### Finding the strain along [100] under uniaxial stress at which Hf2Ta3WC6 (C2) reaches a given transverse strain

In this exercise we look for the strain along [100] under uniaxial stress at which Hf2Ta3WC6 (C2) has a transverse strain of 0.26 %, within 0.06 %. The calculations are done with SevenNet-l3i5 in SevenNet 0.13.0. We are restricted to the settings -2, -1, +1 and +2 %, and no other runs can be performed.

Starting at +1 %, we find −0.30 %.

So far the value is too low. Since a crystal that is stretched in one direction usually shrinks across it, the next setting should lie on the side that corrects this, and we therefore try −2 %, which gives 0.61 %.

The straight line through the two latest runs meets the target at about −0.8 %. Taking the nearest available setting, −1 %, we find 0.30 %.

This is within the tolerance of the target, so the search ends here.